Searching crystals with the rock-salt structure for a target lattice parameter a

Which of 10 crystals with the rock-salt structure has a lattice parameter a of 6.104 Å, within 0.070 Å? We calculate lattice parameter a for one candidate at a time, at the MS2 level with GPAW 26.7.0. For every candidate, mean atomic mass is known in advance:

| candidate | mean atomic mass (u) |
|---|---|
| ScSb | 83 |
| SrO | 52 |
| SnSb | 120 |
| PbSe | 143 |
| TiN | 31 |
| YN | 51 |
| CdO | 64 |
| GeTe | 100 |
| YAs | 82 |
| NiO | 37 |

Within crystals with the rock-salt structure, previous results link a higher mean atomic mass mostly to a larger lattice parameter a. The next candidate is chosen with this in mind.

Starting with ScSb yields 5.842 Å. A higher mean atomic mass is needed, and SnSb (120 u) is calculated next, returning 6.061 Å. The result matches the target of 6.104 Å, so this crystal is the one sought.